## Tuning the mean nearest-neighbour distance of Ge3N4 (I-43d) by biaxial strain in the (111) plane

For Ge3N4 (I-43d), the mean nearest-neighbour distance should reach 1.845 Å, give or take 0.002 Å. The setting varied is the biaxial strain in the (111) plane, and each run uses PBEsol in VASP 6.6.1. Runs are available only at the following settings: -1.5, -0.75, 0, +0.75 and +1.5 %.

The first calculation is done at 0 % and comes out at 1.848 Å.

The value so far is too high. Since stretching a crystal usually moves its atoms apart, the next setting to try is -0.75 %, and it gives 1.840 Å. The search ends without a match. Settings -0.75 % and 0 % are neighbours, and the target of 1.845 Å falls between their results, yet both miss the tolerance. The nearer one is 0 %, which gives 1.848 Å. Drawing a straight line between the two results puts 1.845 Å at roughly -0.28 %.